Among 11 crystals that contain caesium, the workflow seeks one with a volume per atom within 0.3 Å³ of 16.6 Å³, calculating the volume per atom with PBE+U in VASP for one candidate at a time.

The mean atomic mass of each candidate is already known:

```
candidate    structure  mean atomic mass (u)
CsLi3Gd2Te5       Cmcm                100.57
Cs3MnZn2F9    P6_3/mmc                 50.36
Cs2LiV3F12        R-3m                 36.31
Cs2KCoO3        P2_1/c                 58.84
CsMnF3        P6_3/mmc                 48.97
CsK2Mn3F9     P6_3/mmc                 36.46
Cs3CrF6          Fm-3m                 56.47
Cs2Ni2Sb2O7      P-3m1                 56.82
Cs3Ni2F9      P6_3/mmc                 49.08
Cs2LiMn3F12       R-3m                 36.98
CsMnFeF6          Imma                 39.74
```

Within crystals that contain caesium, candidates with a higher mean atomic mass have mostly shown a larger volume per atom in earlier results, which directs the selection.

1. First, Cs3MnZn2F9 is calculated. Its volume per atom is 17.0 Å³.
2. Next, with a lower mean atomic mass: CsMnF3 (48.97 u), giving 17.8 Å³.
3. The step to CsMnF3 led away from the target, which shows that mean atomic mass is only a rough guide. The search proceeds. To lower the result, CsMnFeF6 is tried, with a lower mean atomic mass of 39.74 u. It gives 17.4 Å³.
4. The result lies above the target, so the search moves to a lower mean atomic mass. CsK2Mn3F9, at 36.46 u, gives 16.6 Å³.

The search stops here, since this crystal matches 16.6 Å³.